### Mean nearest-neighbour distance of Al3InN4 (P6_3mc) as a function of biaxial strain in the (0001) plane

Which biaxial strain in the (0001) plane gives Al3InN4 (P6_3mc) a mean nearest-neighbour distance of 1.9492 Å within 0.0009 Å? Calculations with PET-OMat-S in UPET 0.3.1 answer this. No settings other than 0, +1, +2 and +3 % can be run.

The search begins at 0 %, with a result of 1.9401 Å. The current value is too low. It is known that stretching a crystal usually moves its atoms apart. Accordingly, +1 % comes next and yields 1.9492 Å. This is within the tolerance, so the search ends after two runs.